The aim was to find which of 9 crystals of four elements had an elastic constant C12 of 115.64 GPa, within 6.00 GPa. The elastic constant C12 was calculated for one candidate at a time with PET-OMat-S in UPET. Values of the volume per atom were available from earlier calculations for all candidates. They are collected in the table below.

| candidate | structure | volume per atom (Å³) |
|---|---|---|
| LiLaSb2O7 | I-4m2 | 14.159 |
| Al3CuAs2Te2 | P-4m2 | 25.655 |
| Al3Ga2Sb4P | R3m | 28.103 |
| LuMnCoO4 | R3m | 12.370 |
| In2NiSnO6 | P-6m2 | 13.048 |
| Mg2Zn5CdS8 | R3m | 21.621 |
| ZrHfNbN3 | I4mm | 11.656 |
| AlInNi2Cu2 | P3m1 | 13.905 |
| Al2NiCu4Ag | R3m | 12.966 |

Candidates were chosen using a trend seen in earlier results for crystals of four elements, where a larger volume per atom mostly came with a lower elastic constant C12.

The first calculation, for Al2NiCu4Ag, gave an elastic constant C12 of 100.07 GPa. Since the value was too low, ZrHfNbN3 was calculated next, as its volume per atom of 11.656 Å³ was smaller. The result was 242.78 GPa. To bring the value down, a larger volume per atom was needed. LuMnCoO4, with a volume per atom of 12.370 Å³, came next and gave 127.21 GPa. The search closed without a result. From the values obtained and the rule that guided the choice of candidates, the volume per atom sought lay between 12.370 Å³ and 12.966 Å³. Of the candidates still untried, none fell between these limits. Among the crystals computed, LuMnCoO4 was closest, at 127.21 GPa.